### The pressure that gives Cs2O (R-3m) a chosen Young's modulus

Calculations with PBEsol, run in VASP, were used to find the pressure that brings the Young's modulus of Cs2O (R-3m) to 33.00 GPa, allowing a deviation of 1.00 GPa. For this question the available runs cover 0, 1.5, 3 and 4.5 GPa only.

At 0 GPa, the starting point, the calculation yields 8.47 GPa. The opening run sat at the end of the available range and fell short of the target. Only one direction is left to try, so 3 GPa follows, with a result of 27.25 GPa. A straight line through the last two runs reaches the target at about 3.9 GPa. The nearest available setting is 4.5 GPa, which gives 32.58 GPa. The result lies within the allowed deviation from the target, so the search ends after three runs.